This search determines the biaxial strain in the (100) plane that brings the in-plane stress of LuOs2Si2 (I4/mmm) to 6.6 GPa (tolerance 0.8 GPa). Each run is a PBEsol calculation in VASP. Runs are available only at -3, -1.5, +1.5 and +3 %.

The search starts at −1.5 %, where the value is −5.2 GPa. The result so far is too low. Since more stretching needs more tensile stress, the next run uses +1.5 %, which gives 4.5 GPa.

The last step went the right way but not far enough, so the next run is at +3 %. It gives 8.4 GPa. Between the adjacent settings +1.5 % and +3 % the result crosses 6.6 GPa, yet neither run is within the tolerance. Of the two, +3 % is closer, giving 8.4 GPa. A linear estimate puts the crossing at about +2.3 %.